There are 15 crystals of three elements to choose from. The target is a mean nearest-neighbour distance of 2.4804 Å, with a tolerance of 0.0400 Å. The candidates are calculated one after another with PBEsol in Quantum ESPRESSO. The mean atomic mass is already known for every candidate. It is listed in the table below.

```
candidate              mean atomic mass (u)
Hf2TiB6 (R-3m)                         52.2
HfSn3O8 (Pmmm)                         55.2
Ti3Co7Mo3 (R3m)                        64.9
CoNiPd2 (P3m1)                         82.6
Na4HI3 (Pm-3m)                         59.2
HfPtSn (half-Heusler)                 164.1
YTlBr4 (Cmmm)                         102.2
CoCu2Ag (R3m)                          73.5
ZnSiN2 (R3m)                           30.4
Zr3GeO8 (R-3m)                         39.5
AlIn4Sb5 (I-4m2)                      109.5
SrWS4 (I4_1/a)                         66.6
GaTlSe2 (I4/mcm)                      108.0
NbAlO4 (Pnc2)                          30.6
Zr5C2N3 (C2/m)                         52.2
```

The choice of candidate follows earlier results. For crystals of three elements, the mean atomic mass and the mean nearest-neighbour distance mostly rise together.

The first candidate is HfPtSn. Its mean nearest-neighbour distance comes out as 2.7825 Å. The value lies above the target. A crystal with a lower mean atomic mass is therefore next. This is AlIn4Sb5, at 109.5 u. The result is 2.7767 Å. The last result is above the target. So I looked for a lower mean atomic mass. CoNiPd2 has a mean atomic mass of 82.6 u and gives 2.4957 Å. The result lies within the tolerance. This crystal is the answer, found after three runs.